This page tracks a search for the pressure that brings the mean nearest-neighbour distance of ZrPbS (P4/nmm) to 2.6592 Å within 0.0005 Å, with each run done in SevenNet 0.13.0 at the SevenNet-l3i5 level. Because runs can only be done at 0, 0.5, 1 and 1.5 GPa, the question has to be settled at one of these settings.

A first run at 0 GPa comes out at 2.6653 Å. Our current value is too high. Physics points the way here: pressure usually brings the atoms closer together. Following that, we moved to 0.5 GPa and obtained 2.6620 Å. A straight line through the last two runs reaches the target at about 0.92 GPa. The nearest available setting is 1 GPa, and it gives 2.6589 Å. The result is within the tolerance, which completes the search after three runs.